The biaxial strain in the plane normal to [001] required for a chosen shortest interatomic distance in TlBiS2 (R-3m)

The shortest interatomic distance of TlBiS2 (R-3m) depends on the biaxial strain in the plane normal to [001]. We seek the setting that gives 2.830 Å, within 0.001 Å, using calculations with PBEsol in the unnamed code. Only the settings -3, -2.4, -1.2, -0.6 and 0 % may be used for runs. Intermediate values are not accessible.

The calculation at -2.4 %, our starting point, gives 2.809 Å. As the value found so far is too low and stretching a crystal usually moves its atoms apart, the search continues with -0.6 %. The result at this setting is 2.825 Å.

From a linear estimate based on the last two runs, the target should be reached at about -0.04 %. The run at 0 %, the nearest possible setting, gives 2.830 Å. This agrees with the target within the tolerance, and the search concludes.